### Screening films that contain indium for a target surface energy

This workflow searches 10 films that contain indium for one whose surface energy equals 1.348 J/m² to within 0.040 J/m², calculating candidates one after another with r2SCAN in the unnamed code. As a starting point, the workflow draws on earlier calculations of the mean nearest-neighbour distance, listed here for every candidate.

```
candidate           crystal structure    film  mean nearest-neighbour distance (Å)
In2CuAgTe2Se2(100)                 C2  15.2 Å                               2.5458
GaIn4Bi3As2(100)                I-4m2   9.2 Å                               2.7257
InNiAg(100)                      I4mm   6.3 Å                               2.5930
GaInO3(0001)                      R-3  14.3 Å                               1.9810
ScInO3(11-20)                     R3c   5.5 Å                               2.0305
Al3InBAs5(11-20)                  R3m   5.9 Å                               2.3176
InAs(110)                 zinc blende  15.1 Å                               2.6308
InCdAgSe3(010)                     Cm   6.4 Å                               2.5677
LiInO2(100)                  I4_1/amd   4.3 Å                               2.1339
GaIn2P3(11-20)                   P3m1   8.1 Å                               2.4322
```

For films that contain indium, a larger mean nearest-neighbour distance has mostly been found together with a lower surface energy in earlier results. The search uses this to decide which candidate to calculate next.

Beginning with LiInO2(100), the workflow obtains a surface energy of 0.887 J/m². The result falls short of the target, so the search moves to GaInO3(0001), whose mean nearest-neighbour distance of 1.9810 Å is smaller. It gives 1.336 J/m². This crystal is therefore the one the search was looking for, and the search ends after two runs.